This search asks which strain along [0001] under uniaxial stress gives FeCo2MoP2 (P-62m) a volume per atom of 11.627 Å³, with a tolerance of 0.006 Å³. The answer comes from a series of calculations with SevenNet-0 in SevenNet 0.13.0. Only 0, +1, +2 and +3 % are available as settings for the runs, and any answer must be chosen from among them.

We begin with a first run at +1 %, which gives 11.664 Å³. Since the result so far is too high and since stretching a crystal usually gives it more volume, the sensible next step is 0 %. Running it gives 11.626 Å³. That result is close enough to the target, 11.627 Å³, and the search ends after two runs. Between the runs, the value would pass through exactly 11.627 Å³ at about +0.03 %, according to interpolation.